The task is to find the biaxial strain in the (100) plane at which TiSe2O6 (P2_1/c) has an in-plane stress of -1.676 GPa, within 0.100 GPa. The calculations use PBE in Quantum ESPRESSO 7.5. The available settings are limited to -3, -1.5, +1.5 and +3 %.

The search starts at +3 %. The result is 0.963 GPa. So far the value is too high. It is known that more stretching needs more tensile stress. This points to +1.5 % as the next setting. The result is 0.617 GPa. The direction was right, but the step was too small. The next run is at -1.5 % and gives -0.725 GPa. A linear estimate from the last two runs puts the target at about -3.6 %. The closest setting on offer is -3 %. It gives -1.691 GPa. This lies within the tolerance. The search ends after four runs.